This section searches 12 crystals that contain cadmium for one whose shear modulus is 10.5 GPa, within 2.0 GPa. Each candidate is calculated separately with SevenNet-0 in SevenNet. Earlier calculations give the following values of mean nearest-neighbour distance for the candidates.

| candidate | mean nearest-neighbour distance (Å) |
|---|---|
| Ba3CdSb2O9 (P-3m1) | 2.212 |
| ZnCd2HgTe4 (P3m1) | 2.803 |
| MgZn2CdO4 (Cm) | 2.025 |
| Sc2Cd3O6 (R3m) | 2.162 |
| Mg6CdO7 (I4/mmm) | 2.103 |
| MgZnCd2O4 (P3m1) | 2.068 |
| Cd2TeSe (P-4m2) | 2.749 |
| ZnCd2HgSe4 (P3m1) | 2.619 |
| CsCdF3 (cubic perovskite) | 2.473 |
| Hf5Cd (P-62m) | 3.128 |
| MgZn2Cd2O5 (Cm) | 2.043 |
| Ba4TlCdSn2 (R-3m) | 3.694 |

In selecting candidates, use was made of the observation that crystals that contain cadmium with a larger mean nearest-neighbour distance mostly have a lower shear modulus, according to earlier results.

The first candidate is MgZnCd2O4, with a calculated shear modulus of 24.8 GPa.

The value exceeds the target. The next candidate therefore has a larger mean nearest-neighbour distance: CsCdF3, at 2.473 Å, which gives 23.3 GPa.

The result lies above the target, so Cd2TeSe, whose mean nearest-neighbour distance is larger at 2.749 Å, is calculated next. It yields 9.8 GPa.

As the result lies within the tolerance, the search ended with this crystal.